The task: find the pressure at which the lattice parameter a of NiRuSi4 (R-3m) comes to 3.877 Å, within 0.003 Å. The runs use PET-OMat-S in UPET. The choice of settings is fixed. Calculations can be done at 0, 1.5, 3, 4.5 and 6 GPa, and at no other values.

The first run, at 6 GPa, gives 3.863 Å. Here the result is too low. It is known that pressure usually shortens the lattice parameters. Following this, we try 4.5 GPa. It yields 3.875 Å. That is close enough to 3.877 Å. The search stops after two runs.